The biaxial strain in the (001) plane is varied for ZnCd2S3 (C2). The aim is a minimum direct gap of 2.240 eV, with a tolerance of 0.020 eV. GPAW computes each run with HSE06@PBE. The geometry of each crystal was first relaxed with PBEsol. The search is limited to the settings -1, 0, +1 and +2 %.

A run at 0 % comes first. It returns 2.367 eV.

Too high. A single run cannot show the direction. The next run is at +1 %. It yields 2.290 eV.

From the last two runs, a straight line gives about +1.6 %. We take +2 %, the nearest setting. It returns 2.212 eV.

Setting +1 % and setting +2 % sit next to each other. Their results enclose 2.240 eV. Neither is within the tolerance. We report +2 %, which gives 2.212 eV. The target would be reached at about +1.6 % by linear interpolation.